### Finding the biaxial strain in its plane that gives PbSnS2 (single layer) the wanted effective hole mass

I want to find the biaxial strain in its plane at which PbSnS2 (single layer) has an effective hole mass of 0.298 mₑ, to within 0.009 mₑ. The runs use RPBE in PySCF 2.15.1. All structures had first been relaxed using PBE. The setup allows runs at -0.75, 0, +0.75 and +1.5 %, with no settings in between or beyond these.

At 0 % the result is 0.342 mₑ. Too high so far. Since a single run gives no direction, a second one follows at +0.75 %, with 0.397 mₑ.

The straight line through the two latest points crosses the target at roughly −0.60 %. At −0.75 %, the nearest setting, the value is 0.304 mₑ. This meets the target of 0.298 mₑ within the tolerance, which ends the search.